The candidates are 12 crystals that contain tantalum. The goal is a volume per atom of 12.7 Å³, within 0.2 Å³. Each candidate is calculated separately with PBEsol in SIESTA. The mean atomic mass of every candidate is already known and is listed below.

| candidate | structure | mean atomic mass (u) |
|---|---|---|
| Ta2F | Fmmm | 126.97 |
| Ta2Nb2VN5 | C2/m | 66.87 |
| TaGe2B | P3m1 | 84.25 |
| Ta3Mo | P2/m | 159.70 |
| Ta2Ni | I4/mcm | 140.20 |
| TaP | NiAs type | 105.96 |
| TiTaMo2 | Heusler | 105.18 |
| TaSbSe5 | I4mm | 99.65 |
| TaO2 | P4_2/mnm | 70.98 |
| TaSiC2 | P-4m2 | 58.26 |
| K2TaNbO6 | R3m | 44.80 |
| K3TaNb2O9 | Cm | 41.87 |

For crystals that contain tantalum, earlier results show a trend. Where the mean atomic mass is higher, the volume per atom is mostly larger. The choice of candidates follows this trend.

The search begins with TiTaMo2, which gives a volume per atom of 15.9 Å³. Since the value is too high, the next crystal needs a lower mean atomic mass. TaSbSe5 has a mean atomic mass of 99.65 u. Its calculated value is 44.7 Å³. The result for TaSbSe5 moved away from the target, against the rule of thumb. So the mean atomic mass is not all that counts. The search continues. Since the value is too high, the next crystal needs a lower mean atomic mass. K3TaNb2O9 has a mean atomic mass of 41.87 u. Its calculated value is 12.7 Å³. This is the crystal the search was looking for. It was found after three runs.